**Dependence of the minimum direct gap of MoSeS (P6_3mc) on the biaxial strain in the (0001) plane**

This section determines the biaxial strain in the (0001) plane that brings the minimum direct gap of MoSeS (P6_3mc) to 1.46 eV, to within 0.01 eV, using r2SCAN as implemented in VASP. The atomic positions and cell shapes were optimized in advance with another method, PBE+D3(BJ). Calculations are available only at the settings 0, +0.8, +1.6 and +2.4 %.

The first run, at +0.8 %, gives 1.62 eV.

A second point is needed, as the value is too high but one run cannot show which way to go. At 0 %, the result is 1.70 eV.

A straight line through the last two runs reaches the target at about +2.40 %. The nearest available setting is +2.4 %, which gives 1.46 eV.

That result is within the tolerance, and the search is complete after three runs.